Candidates are calculated one after another until one has a mean nearest-neighbour distance of 3.0733 Å, within 0.0500 Å. The pool holds 12 crystals of three elements. The method is PBEsol in VASP 6.6.1. The mean atomic mass of each candidate is already known. The table lists it.

| candidate | mean atomic mass (u) |
|---|---|
| MgZnO2 (Cmmm) | 30.4 |
| YNbO4 (P-4m2) | 41.0 |
| CoCuPt (P3m1) | 105.9 |
| MgSiN2 (R3m) | 20.1 |
| VWO4 (I-4m2) | 49.8 |
| YB2C2 (P4/mbm) | 26.9 |
| SrSi2Pb2 (P-3m1) | 111.6 |
| Y3Zn2Cu (P4/mmm) | 76.8 |
| YAl3Ni2 (P6/mmm) | 47.9 |
| GaAlP2 (Cm) | 39.7 |
| Y3Zn2Au (P4/mmm) | 99.1 |
| TaNbAg2 (P4/mmm) | 122.4 |

Earlier results for crystals of three elements show a trend. Those with a higher mean atomic mass mostly have a larger mean nearest-neighbour distance. This guides the choice of candidate. For YAl3Ni2, the first candidate, the mean nearest-neighbour distance is 2.5574 Å. A result that is too low calls for a higher mean atomic mass. The candidate Y3Zn2Cu has 76.8 u. It yields 3.0055 Å. The value is too low. The search moves to a higher mean atomic mass. For Y3Zn2Au, with 99.1 u, the result is 3.0417 Å. This crystal meets the target of 3.0733 Å. The search ends here.